Locating the biaxial strain in the (001) plane that gives ZrZnTl2S4 (C2/m) a chosen volume per atom

Calculations with PBE, run in VASP 6.6.1, are used to find the biaxial strain in the (001) plane at which ZrZnTl2S4 (C2/m) has a volume per atom of 24.5 Å³ to within 0.1 Å³. The choice of setting is confined to 0, +1, +2 and +3 %.

A first run at +1 % yields 24.0 Å³.
So far the value is too low. It is known that stretching a crystal usually gives it more volume. Accordingly, +2 % is tried next and gives 24.2 Å³.
Drawing a straight line through the last two results gives about +3.5 %, so the next run is at +3 %, the nearest setting. It gives 24.5 Å³.
With 24.5 Å³ at +3 %, the target of 24.5 Å³ is reached after three runs.